# Finding the number of layers that gives MoTe2 (P6_3/mmc) the wanted ionisation energy

Task: find the number of layers at which the ionisation energy of MoTe2 (P6_3/mmc) reaches 4.964 eV, within 0.010 eV. We answer this with LDA calculations in CP2K 2026.2. You can run the calculation at 1, 2, 3 and 4 layers, but at no other setting.

The first run is at 1 layer. It gives 5.099 eV.

The first setting was at the edge of the range. Its result is too high. The remaining settings all lie on one side of it. Next comes 2 layers, which gives 4.958 eV.

We are close enough to 4.964 eV now, so we stop. In total we made two runs.